For Sn6Se5S (Amm2), the aim was to find the biaxial strain in the (001) plane at which the density reaches 5.977 g/cm³, to within 0.020 g/cm³. The calculations were made with rev-vdW-DF2 in VASP. Runs are possible only at the following settings: -3, -2, -1 and 0 %.

The first run, at -1 %, gave 6.074 g/cm³. It is known that stretching a crystal usually lowers its density. As the value was too high, the next run used 0 %, and the result was 5.970 g/cm³. As this is within the tolerance, no further runs were needed. The search took two runs in total. An interpolation between the runs puts the setting for exactly 5.977 g/cm³ at about -0.07 %.